Calculations with PBE in VASP are carried out at several values of the strain along [010] under uniaxial stress until the band gap of Li2NbBiO6 (Amm2) lies within 0.006 eV of 0.271 eV. Runs can be performed only at -3, -1.5, 0, +1.5 and +3 %.

Starting at +3 %, one obtains 0.390 eV. At the extreme setting used first, the value was too high. This leaves only the settings on one side to be tried. The run at 0 % gives 0.322 eV.

Since the last step helped but fell short, the setting is taken further, to −1.5 %, where the result is 0.294 eV. The straight line through the two most recent results meets the target at about −2.7 %. The nearest possible setting is −3 %, and it gives 0.273 eV. This falls within the tolerance of the target, so the search ends.